## Tuning the density of FeSi (P2_13) through the share of Si replaced by Ge

We want the share of Si replaced by Ge at which FeSi (P2_13) has a density of 6.5 g/cm³, give or take 0.1 g/cm³. To find it we run r2SCAN calculations with the unnamed plane-wave code. Keep in mind, though, that runs are possible at 0, 12.5, 50, 75 and 100 % and nowhere in between.

First we try 100 %. That gives 8.1 g/cm³.

The first run lay at the limit of the available settings, and its value is too high. Of the settings left, 75 % is taken next. The result is 7.9 g/cm³.

Since the last step went the right way without reaching the target, 50 % is next, and it gives 7.5 g/cm³.

That moved the right way but not far enough, so we go further, to 12.5 %, and get 6.9 g/cm³.

Right direction, not enough distance, so we push on to 0 %, which gives 6.5 g/cm³.

So we have hit the target of 6.5 g/cm³ within the tolerance, and it took five runs in total.